Our goal is a crystal with an ionisation energy of 6.93 eV, within 0.06 eV, among 8 films with (10-10) faces. With RPBE in SIESTA 5.4.2, we calculate one candidate at a time until we find one. All calculations start from structures that were relaxed with PBEsol in a previous step.

For every candidate the band gap is known from earlier calculations, and the table below summarises these values.

| candidate | crystal structure | film | band gap (eV) |
|---|---|---|---|
| BN(10-10) | wurtzite | 13.2 Å | 3.916 |
| Ga3As2P(10-10) | P6_3mc | 3.4 Å | 2.010 |
| SiC(10-10) | P6_3mc | 5.3 Å, H-capped | 3.287 |
| MgS(10-10) | P6_3mc | 3.5 Å | 3.861 |
| AlGa3In2As6(10-10) | P31m | 6.1 Å | 0.888 |
| Ge(10-10) | R-3 | 3.6 Å, H-capped | 2.496 |
| Sr4Se3S(10-10) | R-3m | 6.3 Å | 1.385 |
| K2GeF6(10-10) | P-3m1 | 19.5 Å | 6.163 |

Since earlier results for films with (10-10) faces show that those with a larger band gap mostly have a higher ionisation energy, we let the band gap guide our choice.

We start with Ge(10-10), whose ionisation energy comes out as 5.28 eV. Because the value is below the target, we look for a larger band gap and take BN(10-10) (3.916 eV). Its result is 6.39 eV. Since we are below the target, the next candidate should have a larger band gap. We choose K2GeF6(10-10), whose band gap is 6.163 eV, and get 6.97 eV. This crystal is therefore the one we were looking for, and the search ends here.